Target: mean nearest-neighbour distance of Ti3SiC2 (P6_3/mmc) equal to 2.213 Å ± 0.001 Å, varying the biaxial strain in the (11-20) plane. Method: PET-MAD-S 1.6, run in UPET. Only the settings -0.75, 0, +0.75 and +1.5 % can be computed.

Run 1: at 0 %, result 2.210 Å. The setting +1.5 % is chosen next, since the value so far is too low and stretching a crystal usually moves its atoms apart. The calculation at +1.5 % gives 2.216 Å. From the last two runs a linear estimate gives about +0.75 %, so the next run is at +0.75 %, the nearest setting to it. It returns 2.213 Å. With this result the target of 2.213 Å is reached within the tolerance, and the search stops.